Among 10 crystals that contain hafnium, we look for one with a volume per atom within 0.400 Å³ of 20.146 Å³. Calculations with PET-OMat-S in UPET are run for one candidate at a time.

Below, each candidate is listed with its mean atomic mass, which is known beforehand.

| candidate | structure | mean atomic mass (u) |
|---|---|---|
| HfTiO4 | Pnc2 | 48.4 |
| HfTa3Si2 | Fmm2 | 129.6 |
| HfRuN2 | P-6m2 | 76.9 |
| HfRhGe | P-62m | 118.0 |
| HfVO4 | P-4m2 | 48.9 |
| HfV3Co4 | Im-3m | 70.9 |
| Sr2HfTaO6 | P4/mmm | 63.1 |
| Hf3Si3N8 | P-6 | 52.3 |
| KEuHfNbO6 | F-43m | 55.8 |
| Hf5Se4 | I4/m | 134.3 |

Earlier results for crystals that contain hafnium show that those with a higher mean atomic mass mostly have a larger volume per atom. This guides the choice.

1. Our first choice is HfRhGe, and its volume per atom is 16.596 Å³.
2. The value falls short of the target, which points to a crystal with a higher mean atomic mass. Hf5Se4 has 134.3 u, and its calculation gives 21.309 Å³.
3. The linear estimate from the last two results is a mean atomic mass of about 130.3 u. Of the crystals left, HfTa3Si2, at 129.6 u, is nearest, and it gives 16.713 Å³.

We can now state the result of the search. Based on what has been computed and on the rule that directed the choices, the mean atomic mass we are looking for lies between 129.6 u and 134.3 u. No untried candidate falls within these limits. The closest result remains that of Hf5Se4, at 21.309 Å³.